**On the thickness of a film with (001) faces required for a prescribed mean nearest-neighbour distance of AlCo (P2_13)**

At which thickness of a film with (001) faces does the mean nearest-neighbour distance of AlCo (P2_13) come to 2.3668 Å, within 0.0040 Å? This is determined from MACE-MPA-0 calculations carried out in MACE 0.3.16. The set of settings at which runs are possible is limited to 4.5, 6.8, 9.1 and 11.4 Å.

The search begins at 11.4 Å, where the value is 2.3830 Å. The search began at an extreme of the available settings. The value obtained there was too high, which leaves only settings on one side. Of these, 9.1 Å is taken next and gives 2.3817 Å. Since the last step moved towards the target without reaching it, the setting is advanced further, to 4.5 Å, where the value is 2.3100 Å. Since the results at 4.5 Å and 9.1 Å bracket the target, an intermediate setting, 6.8 Å, is chosen next. The value there is 2.3662 Å. Since this is within the tolerance, the search terminates here, having required four runs.